A target mean nearest-neighbour distance for SiGe (R-3m): search over the strain along [11-20] under uniaxial stress

The task is set for SiGe (R-3m). At which strain along [11-20] under uniaxial stress does its mean nearest-neighbour distance come to 2.3775 Å, within 0.0004 Å? Calculations with Tersoff in LAMMPS are used to answer this. Runs are possible only at -2, -1, 0, +1 and +2 %.

A first run at +1 % gives 2.3766 Å. +2 % is chosen next. The reason is that the current value is too low and stretching a crystal usually moves its atoms apart. The run at +2 % gives 2.3776 Å. This meets the target: 2.3776 Å at +2 %. The total is two runs.